## Screening crystals of the Cu3Au type that contain gold for a given Debye temperature

This section describes a search among 15 crystals of the Cu3Au type that contain gold for a Debye temperature of 336 K, within a tolerance of 9 K. Each candidate was calculated in turn with PET-OMat-S as implemented in UPET. Below, the candidates are listed together with their mean nearest-neighbour distance from earlier calculations.

```
candidate,mean nearest-neighbour distance (Å)
Cu3Au,2.665
AuPd3,2.824
AuPt3,2.836
Au3Pd,2.898
CuAu3,2.856
Co3Au,2.616
Fe3Au,2.666
NiAu3,2.838
MgAu3,2.930
ZnAu3,2.896
VAu3,2.916
CoAu3,2.860
AgAu3,2.935
Ti3Au,2.878
FeAu3,2.877
```

The choice is guided by earlier results for crystals of the Cu3Au type that contain gold: those with a larger mean nearest-neighbour distance mostly have a lower Debye temperature.

We started with AgAu3, which gives 135 K.

This is too low, so the next candidate should have a smaller mean nearest-neighbour distance. We chose Cu3Au, with a mean nearest-neighbour distance of 2.665 Å, which gives 263 K.

Since the result is too low, we moved to a smaller mean nearest-neighbour distance and calculated Co3Au (2.616 Å), obtaining 381 K.

Taken together, the results so far and the rule that guided the search place the wanted crystal at a mean nearest-neighbour distance between 2.616 Å and 2.665 Å. None of the candidates not yet computed falls within this interval, so the search ends here. The closest result was obtained for Co3Au, at 381 K.